Question: which pressure gives LaLuO3 (P-3m1) a lattice parameter c of 11.5011 Å, to within 0.0200 Å? Runs with MACE at the MACE-MPA-0+D3(BJ) level settle it. No setting other than 0, 1.5, 3 and 6 GPa can be run.

The run at 0 GPa comes first and gives 11.6572 Å.

3 GPa is run next, because the value is too high and pressure usually shortens the lattice parameters. It gives 11.4970 Å.

That matches 11.5011 Å within tolerance, so the search stops here, after two runs.

Exactly 11.5011 Å would follow at roughly 2.92 GPa, interpolated between runs.